This section determines the share of Ni replaced by Co at which the mean nearest-neighbour distance of AlNi (CsCl type) equals 2.4916 Å to within 0.0005 Å, using MEAM calculations in LAMMPS 22 Jul 2025. The available runs are restricted to 0, 25, 50, 75 and 100 %, and no intermediate settings can be computed.

A first calculation at 100 % gives 2.4760 Å.

The search began at an extreme of the available settings. The value obtained there was too low, which leaves only settings on one side. Of these, 75 % is taken next and gives 2.4792 Å.

The change was in the right direction but insufficient, so the next run is made further on, at 50 %. It yields 2.4852 Å.

A linear estimate from the last two runs gives about 23 %. Since 25 % is the nearest available setting, it is used next, yielding 2.4904 Å.

The last step went in the right direction but not far enough. The next run, at 0 %, further along, gives 2.4916 Å.

Since this is within the tolerance, the search terminates here, having required five runs.